### The electron affinity of films that contain lanthanum: a screening for a specified value

From a set of 11 films that contain lanthanum, a crystal with an electron affinity of 1.31 eV, within 0.10 eV, is to be found. For this, PBEsol calculations in GPAW 26.7.0 are carried out on one candidate after another. Values of the mean nearest-neighbour distance from earlier calculations are available for all candidates and are collected below.

```
candidate       crystal structure    film  mean nearest-neighbour distance (Å)
LaAgSO(100)                P4/nmm   8.1 Å                                2.379
NaLaO2(11-20)                R-3m   5.5 Å                                2.318
La2SO2(11-20)               P-3m1   8.0 Å                                2.408
LaVN2F2(110)                 Imma  10.7 Å                                1.873
La2O3(10-11)                P-3m1   8.9 Å                                2.278
LaNbSi2O8(100)              I-4m2   6.9 Å                                1.738
LaTaSi2O8(100)              I-4m2   6.9 Å                                1.740
CsLaCdN2(100)              Cmc2_1   3.7 Å                                2.254
RbLaS2(11-20)                R-3m   8.5 Å                                2.875
La2MgTiO6(010)             P2_1/c   8.4 Å                                2.020
LaYO3(11-20)                 P3m1   5.7 Å                                2.195
```

Earlier results for films that contain lanthanum show that those with a larger mean nearest-neighbour distance mostly have a smaller electron affinity. This guides the choice of candidates. The search starts with La2O3(10-11), for which the calculation gives 1.01 eV. This is below the target, so a crystal with a smaller mean nearest-neighbour distance is taken next. The choice is LaYO3(11-20), whose mean nearest-neighbour distance is 2.195 Å, and it gives 1.33 eV. This crystal is therefore the one sought, and the search ends here.